Using VASP 6.6.1 and PBE, we sought the strain along [0001] under uniaxial stress at which the volume per atom of ScAlGaInO6 (R3) comes to 10.784 Å³, with a tolerance of 0.020 Å³. No setting other than -3, -1.5, 0, +1.5 and +3 % can be run.

The run at 0 % comes first and gives 10.952 Å³.

So far the result is too high, and stretching a crystal usually gives it more volume. The search therefore moves to -3 %, with 10.778 Å³.

That matches 10.784 Å³ within tolerance, so the search stops here, after two runs.